The question was at which biaxial strain in the (100) plane the density of Pb6Te2SeS3 (C2/m) reached 7.72 g/cm³, within 0.01 g/cm³. We answered it with PBE calculations in the unnamed plane-wave code. The available settings were -1, -0.5, 0, +0.5 and +1 %. No others could be used.

First we tried 0 %. That gave 7.67 g/cm³. We had a value that was too low. The physics was clear: stretching a crystal usually lowers its density. So -1 % came next. Its result was 7.77 g/cm³. From the last two runs, a straight line gave about -0.50 %. We took -0.5 %, the closest available. It gave 7.72 g/cm³. This lay within the tolerance of the target, so we stopped.

The table shows each run in turn, from the first to the last.

```
strain (%)	density (g/cm³)
0	7.67
-1	7.77
-0.5	7.72
```